11 crystals that contain indium are candidates. Goal: minimum direct gap 1.58 eV within 0.07 eV. The minimum direct gap of each is computed in turn with r2SCAN in VASP.

Earlier calculations give the following values of volume per atom for the candidates.

```
candidate      structure  volume per atom (Å³)
Al2InAs3            P3m1                  24.6
YScAlInN4             Cm                  12.1
AlIn3N4               Cm                  14.2
ScAl2In2N5         I-4m2                  13.2
In2Se2S               Cm                  28.9
Sc3Zn2InO8          R-3m                  12.2
Al4InSb4P            I-4                  28.3
Ga4In3As5P2          R3m                  24.4
Al2GaInSbAsP2         Cm                  24.3
GaInTeSe            Ima2                  28.6
YInCd2O5        P6_3/mmc                  15.3
```

The choice relies on earlier results for crystals that contain indium: where the volume per atom is larger, the minimum direct gap is mostly smaller.

1. Al2GaInSbAsP2 is calculated first: 0.34 eV.
2. The value is too low. YInCd2O5, with a smaller volume per atom of 15.3 Å³, comes next and gives 1.44 eV.
3. A straight line through the last two results puts the target at a volume per atom of about 14.2 Å³. Nearest among those left: AlIn3N4 (14.2 Å³), giving 0.75 eV.
4. Against the rule of thumb, AlIn3N4 lies further from the target. So volume per atom does not decide alone. The search goes on. With the value below the target, Sc3Zn2InO8 is tried next for its smaller volume per atom of 12.2 Å³. The result is 3.57 eV.
5. The last two results, joined by a straight line, place the target near a volume per atom of 13.6 Å³. ScAl2In2N5, with 13.2 Å³, is closest of those left. Result: 1.56 eV.

This crystal matches the target of 1.58 eV. The search ends after five runs.